Our goal was a density of 6.687 g/cm³, within 0.009 g/cm³, for SnC (P6_3mc). The question was which strain along [0001] under uniaxial stress gave this, and we found out by calculation with PBE in GPAW 26.7.0. We could only run calculations at -1.2, 0, +1.2 and +2.4 %, so we limited the search to these settings.

At 0 %, the first calculation gave 6.636 g/cm³. We were too low at this stage. Since stretching a crystal usually lowers its density, we moved to -1.2 %, on the side that should correct this. That run gave 6.692 g/cm³. That result fell within the tolerance of the target, and we ended the search after two runs.